Among 13 films with (001) faces that contain oxygen, one with an ionisation energy of 9.2 eV ± 0.2 eV is to be found. PBE calculations in CP2K are made for one candidate at a time. Values of band gap, known for each candidate from previous calculations, are summarised in the following table.

| candidate | crystal structure | film | band gap (eV) |
|---|---|---|---|
| HfSnO4(001) | P2/c | 10.6 Å | 1.9 |
| CO2(001) | P4_12_12 | 8.5 Å | 5.6 |
| SrO(001) | rock salt | 7.8 Å | 2.5 |
| MgO(001) | Pm-3n | 6.6 Å | 0.2 |
| Al2Ge2O7(001) | C2/c | 9.1 Å | 3.2 |
| MgSiO3(001) | C2/m | 11.1 Å | 2.4 |
| Si5S2O8(001) | – | 9 Å, S at the surface | 3.3 |
| AlPO4(001) | P2_1 | 9.0 Å | 3.6 |
| ZrSiO4(001) | I4_1/a | 13.3 Å | 4.0 |
| YTaO4(001) | P2_1 | 10.8 Å | 2.6 |
| BiVO4(001) | I4_1/a | 11.8 Å | 2.2 |
| Hf2S3O(001) | P2_1 | 19.7 Å | 1.4 |
| ZrO2(001) | P2_1/c | 10.6 Å | 3.9 |

Previous calculations on films with (001) faces that contain oxygen mostly show a higher ionisation energy for those with a larger band gap. The search was guided accordingly.

The first candidate is AlPO4(001), for which 7.8 eV is obtained. The result is below the target. ZrSiO4(001), whose band gap is larger (4.0 eV), is calculated next, and 7.5 eV is obtained. The result for ZrSiO4(001) moved away from the target, against the rule of thumb, so the band gap is not all that counts. The search is continued. Since the value is too low, a larger band gap is looked for. CO2(001) (5.6 eV) is chosen and gives 9.3 eV. Since the result lies within the tolerance of the target, the search among the crystals is ended here, after three runs.